# Finding the biaxial strain in the (110) plane that gives TiO2 (I4_1/amd) the wanted minimum direct gap

Calculations with VASP at the r2SCAN+rVV10 level are employed to determine the biaxial strain in the (110) plane at which the minimum direct gap of TiO2 (I4_1/amd) equals 2.798 eV within 0.007 eV. Because runs can be performed only at -3, -2, -1 and 0 %, the discussion that follows is confined to these settings.

Starting at 0 %, one obtains 2.826 eV.

A value that is too high at the very end of the range leaves only the settings on one side to be tried, and the search accordingly moved to -1 %, where the result was 2.795 eV. The search is complete after two runs: -1 % gives 2.795 eV, which meets the target.